The task is to find the strain along [001] under uniaxial stress at which InCu7O4 (P2/m) has a mean nearest-neighbour distance of 1.9192 Å, within 0.0005 Å. I use PBE calculations in VASP for it. I can run the calculations at -3, -1.5, 0, +1.5 and +3 % and at no other settings.

I start at +3 % and get 1.9249 Å. The value so far is too high. Since stretching a crystal usually moves its atoms apart, I move to +1.5 %, which gives 1.9219 Å. A straight line through the last two runs reaches the target at about +0.2 %. The nearest setting available is 0 %, and it gives 1.9193 Å. That result is close enough to 1.9192 Å, and the search ends after three runs.